Among 11 crystals of space group P3m1, I wanted one with a volume per atom of 13.55 Å³, to within 0.50 Å³. The volume per atom was calculated with PBE in VASP for one candidate at a time.

This table gives the mean atomic mass of each candidate, known before the search.

| candidate | mean atomic mass (u) |
|---|---|
| Be3CdS4 | 33.46 |
| MgGe2N3 | 35.26 |
| Zr2AlN3 | 41.91 |
| Zn2CdSe3 | 80.01 |
| AlIn3N2 | 66.58 |
| Ga4PN3 | 43.99 |
| NbAs | 83.91 |
| In3BiP2 | 102.56 |
| MgSn2N2 | 57.95 |
| Al3BN2 | 19.96 |
| BiP | 119.98 |

The choice follows a trend seen earlier among crystals of space group P3m1, where a higher mean atomic mass mostly goes with a larger volume per atom.

The first candidate is MgSn2N2, and its volume per atom comes out as 19.10 Å³. Above the target, so I went to a lower mean atomic mass. MgGe2N3 (35.26 u) gives 12.79 Å³. By a straight line through the two latest results, the target lies near a mean atomic mass of 37.99 u. So next is Zr2AlN3, at 41.91 u: 13.87 Å³. That matches the target of 13.55 Å³ within the tolerance, so this crystal is the one, found after three runs.